Question: which of 11 films with (110) faces that contain silicon reaches a surface energy of 1.320 J/m², within 0.060 J/m²? I answer it one calculation at a time, with PBEsol in VASP 6.6.1.

From previous calculations, the candidates have the following mean nearest-neighbour distances:

| candidate | crystal structure | film | mean nearest-neighbour distance (Å) |
|---|---|---|---|
| ZrTiSi4(110) | C2/m | 7.0 Å | 2.471 |
| SnSiO4(110) | C222_1 | 5.1 Å | 1.708 |
| TiTaSi2Ge2(110) | F222 | 8.5 Å | 2.537 |
| VPtSi(110) | half-Heusler | 8.1 Å | 2.440 |
| NiPtSi(110) | half-Heusler | 7.7 Å | 2.341 |
| RuSi(110) | CsCl type | 4.1 Å | 2.456 |
| HfCoIrSi2(110) | Cmme | 4.8 Å | 2.341 |
| BSi2As(110) | I-42d | 3.6 Å | 2.003 |
| FeSi(110) | CsCl type | 13.5 Å | 2.332 |
| NiSi2(110) | fluorite | 7.6 Å | 2.311 |
| SiS2(110) | I-42d | 11.4 Å | 2.093 |

My choice follows earlier results for films with (110) faces that contain silicon, in which the surface energy is mostly higher where the mean nearest-neighbour distance is larger.

1. Starting with HfCoIrSi2(110): 2.186 J/m².
2. Too high. Moving to a smaller mean nearest-neighbour distance, the next choice is BSi2As(110) (2.003 Å), which yields 1.275 J/m².

This crystal meets the target. Done after two runs.